## Looking through crystals that contain indium for a set formation energy

Which of 11 crystals that contain indium has a formation energy of −1.25 eV/atom, within 0.06 eV/atom? The formation energy is calculated with LDA in CP2K, one candidate at a time. The volume per atom of every candidate is known from previous calculations. Here they are.

| candidate | structure | volume per atom (Å³) |
|---|---|---|
| ScInN2 | P-4m2 | 14.520 |
| InB3As2N2 | Pmm2 | 13.871 |
| AlInSbN | R3m | 20.830 |
| AlGa4InSb6 | Cm | 28.843 |
| AlIn2As3 | I-4m2 | 25.710 |
| In2Ge2O5 | P-3m1 | 12.966 |
| GaIn3Sb2AsP | Pm | 28.317 |
| In3SbP2 | I-4m2 | 27.642 |
| Sc3AlInN5 | R3m | 10.638 |
| ScInO3 | R3c | 11.887 |
| AlGa4InAs6 | Cm | 23.061 |

The choice of candidates draws on a trend seen in crystals that contain indium. There, a larger volume per atom mostly goes with a higher formation energy.

The first calculation is for InB3As2N2. It yields 0.27 eV/atom. The result is too high. The next pick is Sc3AlInN5, with a smaller volume per atom of 10.638 Å³. It returns −1.70 eV/atom. The last two results define a straight line. It reaches the target at a volume per atom of roughly 11.377 Å³. ScInO3, at 11.887 Å³, is the nearest candidate left, and it gives −2.84 eV/atom. With ScInO3, the value went the wrong way. The volume per atom clearly does not tell the whole story. We continue. Since the value falls short of the target, the next candidate was chosen with a larger volume per atom. This is In2Ge2O5, at 12.966 Å³, and the result was −1.24 eV/atom. This crystal is the one the search was looking for.